Finding the share of S replaced by Se that gives ZrTaSnS6 (single layer) a target lattice parameter a

At which share of S replaced by Se does the lattice parameter a of ZrTaSnS6 (single layer) come to 3.6877 Å, within 0.0020 Å? To answer this, PBE calculations are run in VASP at several settings. No run can be made at settings other than 0, 33.3, 66.7, 83.3 and 100 %.

A first run is made at 33.3 %. It gives 3.6407 Å. That is lower than needed. To find out which way to go, a second run is made at 66.7 %, with the result 3.6833 Å. Since the result moved toward the target but fell short, the next setting is 83.3 %, further in the same direction. It gives 3.6879 Å. That is close enough to the target of 3.6877 Å, and the search stops after three runs. From an interpolation between the calculated runs, the value of exactly 3.6877 Å corresponds to about 82.6 %.